The question addressed here is at which share of Si replaced by Sn the mean nearest-neighbour distance of MgSiN2 (P3m1) reaches 1.8735 Å, within 0.0100 Å. It is answered by PET-OMAD-S+D3(BJ) calculations in UPET 0.3.1. Calculations can be carried out only at 0, 25, 50, 75 and 100 %.

Starting at 25 %, the calculation returns 1.8189 Å. This is too low, and a single run does not show in which direction to move. A second run is therefore made at 50 %, giving 1.8680 Å. Since this is within the tolerance, the search terminates here, having required two runs.